Which of these 14 crystals that contain tin has a transverse speed of sound of 4.06 km/s, give or take 0.08 km/s? One candidate at a time, AM05 calculations in SIESTA 5.4.2 answer that. Each candidate's mean atomic mass is already available and listed here.

| candidate | structure | mean atomic mass (u) |
|---|---|---|
| HfRu2Sn | Heusler | 124.8 |
| Ba6GeSnO2 | Fm-3m | 104.7 |
| MgSn2As2 | R-3m | 82.3 |
| CaSnO3 | R-3 | 41.4 |
| BaSnO3 | R-3 | 60.8 |
| SnSb | rock salt | 120.2 |
| MgSnN2 | R3m | 42.8 |
| MgSn2Bi2 | R-3m | 135.9 |
| TiSnO3 | P4mm | 42.9 |
| FeRu2Sn | Heusler | 94.2 |
| Sr2TiSnO6 | Fm-3m | 43.8 |
| SnClF | P4/nmm | 57.7 |
| SrSnO3 | cubic perovskite | 50.9 |
| Ba3SnO | Pm-3m | 109.3 |

Going by earlier results for crystals that contain tin, those with a higher mean atomic mass mostly have a lower transverse speed of sound. This guides which one to try.

1. I began with FeRu2Sn and got a transverse speed of sound of 3.00 km/s.
2. That is too low, so a crystal with a lower mean atomic mass comes next: Sr2TiSnO6, whose mean atomic mass is 43.8 u. It gives 4.27 km/s.
3. A straight line through the last two results puts the target at a mean atomic mass of about 52.1 u. Of those left, SrSnO3 comes nearest (50.9 u), and it gives 4.02 km/s.

It falls within the tolerance, so the crystal has been found.